One at a time, 11 crystals of the WC type are calculated with PET-MAD-S 1.6 in UPET 0.3.1 until one has a minimum optical phonon frequency of 92 cm⁻¹, within 20 cm⁻¹.

Values of mean nearest-neighbour distance for the candidates come from earlier calculations and are given below.

```
candidate	mean nearest-neighbour distance (Å)
TaC	2.2700
TiCu	2.6978
WN	2.1872
CdPb	3.3285
ZnAl	2.7795
NbN	2.2373
NbC	2.2753
TaAs	2.6206
MoP	2.4551
CuIr	2.6305
MoC	2.1949
```

Earlier results suggest a rule for crystals of the WC type. Those with a larger mean nearest-neighbour distance mostly show a lower minimum optical phonon frequency, and the next candidate is picked accordingly.

The first candidate is NbC, with a minimum optical phonon frequency of 439 cm⁻¹.

That is too high, so next comes a crystal with a larger mean nearest-neighbour distance: ZnAl, at 2.7795 Å. It gives 90 cm⁻¹.

This is the crystal in question, and the search ends.